Using PBE0@PBE in GPAW 26.7.0, we searched for the strain along [100] under uniaxial stress at which the minimum direct gap of PbSe (Cmcm) equalled 1.758 eV within 0.007 eV. We took the crystal structures as previously relaxed with rev-vdW-DF2. Runs could be carried out only at -1.2, 0, +1.2 and +2.4 %, so the search was restricted to these settings.

Starting at 0 %, we found 1.709 eV. As the first value was too low and its trend unknown, a second run was made at +2.4 %, which gave 1.796 eV.

Treating the last two results as lying on a straight line gave an estimate of about +1.4 %, so the next run was made at +1.2 %, yielding 1.755 eV. This was within the tolerance of the target, and the search ended after three runs.